### CdSe (wurtzite): biaxial strain in the (11-20) plane required for a target phonon-limited hole mobility at 300 K

The aim is the biaxial strain in the (11-20) plane that brings the phonon-limited hole mobility at 300 K of CdSe (wurtzite) to 38.33 cm²/(V s), within 0.40 cm²/(V s). Calculations with r2SCAN in VASP answer this. The mobility also draws on other calculations: HSE06 bands from VASP, and GGA electron–phonon couplings from Quantum ESPRESSO. Computations were restricted to -1.5, -1, -0.5 and 0 %.

At -0.5 %, the first run yields 40.32 cm²/(V s).

The result is above the target. To find the direction, a second run is made at 0 %, which gives 38.25 cm²/(V s). This lies within tolerance, so the search stops after two runs.